The question here is which of 10 crystals of space group Cm has a longitudinal speed of sound of 4.830 km/s, within 0.100 km/s. We calculate the longitudinal speed of sound for one candidate at a time, using SevenNet-l3i5 in SevenNet. The mean atomic mass is known beforehand for all candidates and is given in the following table.

\begin{tabular}{lr}
\hline
candidate & mean atomic mass (u) \\
\hline
Al2GaCd3Bi3Te3 & 122.55 \\
Ga2InAsP2 & 65.19 \\
AlGa2As2P & 57.87 \\
Mg2Zn3CdO6 & 37.76 \\
Cu2HgSiTeSeS2 & 78.31 \\
Mg2ZnCd3O6 & 45.60 \\
Cd6Te3Se2S & 103.94 \\
ZrSnPb2O6 & 72.03 \\
ZrHfGe2O8 & 45.25 \\
Hf7TiC5 & 104.41 \\
\hline
\end{tabular}

In crystals of space group Cm, as earlier results show, the longitudinal speed of sound mostly decreases as the mean atomic mass becomes higher. This served as our guide in the search.

For Al2GaCd3Bi3Te3, the first candidate, the calculated longitudinal speed of sound is 2.938 km/s.

Too low, so we move to a lower mean atomic mass. The candidate Cu2HgSiTeSeS2 has 78.31 u and gives 3.736 km/s.

The result is below the target. We therefore pick Mg2ZnCd3O6, whose mean atomic mass is lower at 45.60 u, and obtain 5.283 km/s.

The next candidate is chosen with a straight line through the last two results, which meets the target at a mean atomic mass of about 55.18 u. This is closest to AlGa2As2P (57.87 u), which gives 5.109 km/s.

A linear estimate from the last two results gives a mean atomic mass of about 77.54 u. The closest remaining candidate is ZrSnPb2O6, at 72.03 u. It gives 4.779 km/s.

This crystal therefore meets the requirement, which completes the search after five runs.